# Matching a required longitudinal speed of sound within crystals of space group P2/m

Using PBEsol in VASP 6.6.1, we calculate the longitudinal speed of sound of 12 crystals of space group P2/m in sequence until one reaches 5.634 km/s within 0.200 km/s. Below, each candidate is given with its mean nearest-neighbour distance from prior calculations.

```
candidate  mean nearest-neighbour distance (Å)
YScAlN3                                  2.185
ScAlGa2N4                                2.090
AlNiCu2                                  2.480
YSc2InN4                                 2.274
ScAg2SbS4                                2.648
MgAlSe2I                                 2.593
KYSO                                     2.544
YSc2GaN4                                 2.215
Al2CuAg                                  2.668
YSc2AlN4                                 2.211
TaNbMo2                                  2.741
GaAlSb2                                  2.594
```

Prior data on crystals of space group P2/m link a larger mean nearest-neighbour distance with a lower longitudinal speed of sound in most cases. This relation directs the search.

We start with GaAlSb2, which gives 4.201 km/s.

The value is too low. Next comes KYSO, with a smaller mean nearest-neighbour distance of 2.544 Å, giving 5.545 km/s.

The search concludes with this crystal, which matches the target.